The search is for a crystal among 13 crystals of space group P3m1 whose isotopically pure lattice thermal conductivity at 300 K is 83 W/(m K) within 1 W/(m K). Calculations with PET-MAD-S 1.6 in UPET 0.3.1 are done for one candidate at a time. Earlier calculations provide Debye temperature for all candidates, as summarised below.

```
candidate,elastic Debye temperature (K)
Al2SbAs,317.19
In3SbAsP,228.39
Al2GaInSb4,242.90
Al3Ga3Sb5As,276.34
AlIn2AsP2,307.41
ScAlAs2,209.95
MgZn3Te2Se2,234.31
AlGa2InSb4,237.42
Zn3CdTe2Se2,216.97
AlIn5As2P4,280.36
Zn3Cd3Se2S4,245.29
GaInN2,468.98
ZnHgS2,216.03
```

For crystals of space group P3m1, earlier results show that a higher Debye temperature mostly goes with a higher isotopically pure lattice thermal conductivity at 300 K. This was used to guide the choice. AlIn2AsP2 was calculated first and gives 33 W/(m K). As the result is below the target, GaInN2 was chosen next for its higher Debye temperature (468.98 K). This gives 83 W/(m K). The search therefore stops here, since this is the crystal that was sought.